**Candidates among crystals of three elements for a chosen refractive index at 589 nm with excitons**

The search covers 12 crystals of three elements, and ends when a candidate with a refractive index at 589 nm with excitons of 2.536, within 0.040, is found. Each G0W0+BSE calculation is done in VASP 6.6.1. The crystal structures were relaxed beforehand with HSE06. Known values of mean atomic mass for the candidates are as follows.

```json
[
  {"candidate": "Rb2PtCl6", "structure": "Fm-3m", "mean atomic mass (u)": 64},
  {"candidate": "HfSi5N8", "structure": "I-4", "mean atomic mass (u)": 31},
  {"candidate": "CuScO2", "structure": "R-3m", "mean atomic mass (u)": 35},
  {"candidate": "Si3Ge3N8", "structure": "R3", "mean atomic mass (u)": 30},
  {"candidate": "SiGeO4", "structure": "I-4", "mean atomic mass (u)": 27},
  {"candidate": "NbBiO4", "structure": "P2/c", "mean atomic mass (u)": 61},
  {"candidate": "CdSiO3", "structure": "R-3", "mean atomic mass (u)": 38},
  {"candidate": "NaTaO3", "structure": "R3c", "mean atomic mass (u)": 50},
  {"candidate": "NbTlO4", "structure": "P2/c", "mean atomic mass (u)": 60},
  {"candidate": "ScAuO2", "structure": "R-3m", "mean atomic mass (u)": 68},
  {"candidate": "Zr3TiO8", "structure": "I-42m", "mean atomic mass (u)": 37},
  {"candidate": "TiSi3O8", "structure": "P3m1", "mean atomic mass (u)": 22}
]
```

Among crystals of three elements, a higher mean atomic mass has mostly gone with a higher refractive index at 589 nm with excitons in earlier results. The search uses this to pick the next candidate.

Starting with Zr3TiO8, the result is 2.310. The result falls short of the target, so a crystal with a higher mean atomic mass is needed. NaTaO3, with 50 u, gives 2.353. The value is below the target. The next candidate has a higher mean atomic mass: NbTlO4, at 60 u, which gives 2.455. A linear estimate from the last two results points to a mean atomic mass of roughly 68 u. The closest remaining candidate is ScAuO2, at 68 u, which gives 2.897. A straight line through the last two results puts the target at a mean atomic mass of about 61 u. Of the candidates left, NbBiO4 comes nearest (61 u), and it gives 2.625. The search ended without a match. Going by the results so far and the rule that guided the search, the wanted crystal should have a mean atomic mass between 60 u and 61 u, but none of the untried candidates falls within that range. The closest result was that of NbTlO4, at 2.455.